In this section I look for the biaxial strain in the (111) plane that brings the isotopically pure lattice thermal conductivity at 300 K of BaS (rock salt) to 8.0 W/(m K), within 0.1 W/(m K), with calculations done in Quantum ESPRESSO at the PBEsol level. Only the settings -1.5, -0.75, 0, +0.75 and +1.5 % were available for the runs.

Starting at 0 %, the calculation returns 7.4 W/(m K).

As the value so far is too low and one run gives no direction, a second calculation at −1.5 % was carried out, with the result 8.0 W/(m K). Finally, −1.5 % gives 8.0 W/(m K), meeting the target of 8.0 W/(m K) after two runs.